## Finding the strain along [100] under uniaxial stress that gives Al3NiPtMo (Amm2) the wanted density

I am looking for the strain along [100] under uniaxial stress at which the density of Al3NiPtMo (Amm2) comes to 8.64 g/cm³ (within 0.01 g/cm³), using r2SCAN in VASP 6.6.1. My runs are restricted to -2.4, -1.2, 0, +1.2 and +2.4 %.

I started at +1.2 %, which gives 8.60 g/cm³. The value so far was too low. Since stretching a crystal usually lowers its density, I moved to 0 %, on the side this points to, and obtained 8.63 g/cm³. This meets the target within the tolerance, so I concluded the search after two runs.